Calculations with PBEsol, run in VASP, are used to locate the share of Ir replaced by Co at which the lattice parameter a of Ir (fcc) comes to 3.8139 Å, with a tolerance of 0.0020 Å. Calculations are available at 0, 3.7, 6.25 and 12.5 % and at no other settings.

The search opens with a run at 3.7 %, which gives 3.8219 Å.
With only one value, and that one above the target, the direction of the next step is not yet known. A run at 0 % is therefore added, giving 3.8332 Å.
Fitting a straight line to the last two runs gives an estimate of about 6.3 % for the target. With 6.25 % as the nearest available setting, the result is 3.8151 Å.
This lies within the tolerance of the target, and the search ends after three runs.